Which of 12 crystals that contain lithium has a volume per atom of 20.1 Å³, within 0.7 Å³? The volume per atom is calculated with MACE-MPA-0 in MACE, one candidate at a time. The search is guided by the mean atomic mass, which is known for all candidates:

\begin{tabular}{lr}
\hline
candidate & mean atomic mass (u) \\
\hline
RbLiTa2O6 (Amm2) & 55.03 \\
LiInSi (half-Heusler) & 49.95 \\
Li2ZnGeO4 (C2/m) & 26.99 \\
LiAu3 (Cu3Au type) & 149.46 \\
LiAlTe2 (R3m) & 72.28 \\
Li2CdSiTe4 (I-4) & 83.10 \\
LiPb (CsCl type) & 107.07 \\
CaLiZn2 (F-43m) & 44.44 \\
LiCrAsBr (P3m1) & 53.44 \\
LiGd (CsCl type) & 82.09 \\
LiGa2Ru (Heusler) & 61.86 \\
Li3ClO (Pm-3m) & 14.45 \\
\hline
\end{tabular}

Earlier results for crystals that contain lithium show that those with a higher mean atomic mass mostly have a larger volume per atom. This guides the choice of candidates.

First, LiAlTe2 is calculated, with a volume per atom of 30.1 Å³. The value is too high. Moving to a lower mean atomic mass, we calculate Li2ZnGeO4, whose mean atomic mass is 26.99 u, and obtain 9.3 Å³. Joining the last two results by a straight line gives a mean atomic mass of about 50.51 u for the target. Among those left, LiInSi is closest, at 49.95 u, and it gives 20.4 Å³. Its result lies within the tolerance, so this is the crystal that was looked for.